This search looks for the strain along [11-20] under uniaxial stress that brings the band gap of YHSe (P-6m2) to 1.428 eV, within 0.010 eV, using PBEsol in Elk. Possible settings: -2.4, -1.2, 0, +1.2 and +2.4 % only.

Run one is at 0 % and gives 1.354 eV. The result lies below the target, so a second run at +2.4 % is needed to find the direction. It gives 1.224 eV. The last two runs give a linear estimate of about -1.4 %. Nearest available: -1.2 %, with 1.422 eV. Close enough to 1.428 eV, and the search stops here.

Full run list, in order:

```
strain (%),band gap (eV)
0,1.354
2.4,1.224
-1.2,1.422
```